Task: find the biaxial strain in the (001) plane at which the strain normal to the plane of NaFeO2 (C2/m) reaches 0.5 %, within 0.1 %. Calculations use AM05 in SIESTA 5.4.2. The available settings are limited to -2, -1, +1 and +2 %, and no runs are possible in between.

Run 1 at -2 %: 0.9 %. Status: the value is too high. It is known that a crystal that is stretched in a plane usually gets thinner across it. Setting +1 % lies on the side this indicates, and its result is -0.5 %. The last two runs, joined by a straight line, point to roughly -1.1 %. Run at -1 %: 0.5 %. This is within tolerance of the target, and the search ends.